The aim is to find the pressure at which Mn4FeCo4Ni4Cu3 (I4mm) has a density of 8.542 g/cm³, within 0.020 g/cm³. The density is calculated with PBE in the unnamed code. The available settings are limited to 0, 2.5, 5 and 10 GPa.

The search begins at 10 GPa, with a result of 8.850 g/cm³.

The value so far is too high. Since pressure raises the density, the next setting is 2.5 GPa, which gives 8.530 g/cm³.

The result lies within the tolerance, so the search stops here.

Interpolating between the runs gives about 2.78 GPa for exactly 8.542 g/cm³.